## A wanted volume per atom sought among crystals of three elements

Which of 13 crystals of three elements has a volume per atom of 14.10 Å³, within 0.50 Å³, is determined with PBE in VASP, the volume per atom being calculated for one candidate at a time.

The mean atomic mass of each candidate is already known and is listed below.

```
candidate  structure  mean atomic mass (u)
ErIn4Co         Pmma                 114.2
Al2In5N7        R-3m                  51.9
In3SbAs2        Imm2                 102.7
EuNi2Ge2      I4/mmm                  82.9
Hf2Ti3O10       R-3m                  44.0
Ta4Cr4Si7     I4/mmm                  75.2
LiFeO2        P6_3mc                  23.7
VMoB4          P-6m2                  31.7
CuSnO2          I4mm                  53.6
Sc3Mn2Si3       Cmcm                  41.1
Y3Fe13Si2     P6/mmm                  58.3
VFeN2           R-3m                  33.7
HfNbSi2         Cmmm                  81.9
```

Among crystals of three elements, a larger volume per atom is mostly seen where the mean atomic mass is higher, according to earlier results. This guides the selection.

EuNi2Ge2 is calculated first and yields 17.20 Å³.

The result exceeds the target, and a candidate with a lower mean atomic mass is therefore chosen, namely Ta4Cr4Si7 (75.2 u). It yields 13.79 Å³.

The target value of 14.10 Å³ is reached with this crystal, after two runs in total.